A density of states near the Fermi level of 1.699 states/eV per atom, to within 0.060 states/eV per atom, is sought among 12 crystals of space group P2/m. Each candidate in turn is calculated with LDA in Quantum ESPRESSO 7.5. The geometries were taken from an earlier relaxation with PBE.

The table below gives the known mean atomic mass of each candidate.

```
candidate  mean atomic mass (u)
MnWB8                      32.5
Hf2TiCrN4                  64.1
Ni2PdPt                   104.7
NiCu2Ag                    73.4
Ni5Pt                      81.4
Ni3Pt                      92.8
Cu5Pt                      85.5
MnCrB8                     19.3
AgW3                      164.8
Cu2AgIr                   106.8
CoNi2Pt                    92.8
PtIr3                     192.9
```

In earlier results for crystals of space group P2/m, a higher density of states near the Fermi level was mostly found where the mean atomic mass was higher. This relation, limited to crystals of space group P2/m, is used to select candidates.

First, Ni3Pt is calculated, giving a density of states near the Fermi level of 1.561 states/eV per atom. Since the result falls short of the target, Ni2PdPt is chosen next for its higher mean atomic mass of 104.7 u. Its value is 1.675 states/eV per atom. This is the crystal sought, as its value is close enough to 1.699 states/eV per atom.